The aim is a Fermi velocity of 7.410 ×10⁵ m/s for TiN (rock salt), within 0.010 ×10⁵ m/s. The pressure required is searched for with PBEsol in GPAW 26.7.0. Calculations are available for 0, 3, 6, 9 and 12 GPa only.

Starting at 12 GPa, a value of 7.591 ×10⁵ m/s is obtained.

The first run was made at the extreme setting and gave a value that is too high, so only settings on one side remain. The next run, at 9 GPa, gives 7.521 ×10⁵ m/s.

The target is estimated at about 4.2 GPa by a straight line through the last two points. A run at 3 GPa, the nearest available setting, gives 7.375 ×10⁵ m/s.

The results at 3 GPa and 9 GPa enclose the target. A run at 6 GPa, between these settings, gives 7.449 ×10⁵ m/s.

The search ends without a match. Between the adjacent settings 3 GPa and 6 GPa the target of 7.410 ×10⁵ m/s is crossed, but both results are outside the tolerance. The nearest is 3 GPa with 7.375 ×10⁵ m/s, and interpolation suggests about 4.4 GPa.